We searched for the biaxial strain in the (0001) plane that brings the mean nearest-neighbour distance of Si3Ge3N8 (P-6) to 1.7721 Å within 0.0010 Å, using PBEsol in VASP 6.6.1. No setting other than -1.6, -0.8, 0, +0.8 and +1.6 % can be run.

A first calculation at 0 % yields 1.7657 Å.

With the value too low and given that stretching a crystal usually moves its atoms apart, the search continues at +1.6 %: 1.7794 Å.

A straight line through the last two runs reaches the target near +0.75 %. The nearest available setting, +0.8 %, gives 1.7724 Å.

With 1.7724 Å at +0.8 %, the target of 1.7721 Å is met after three runs.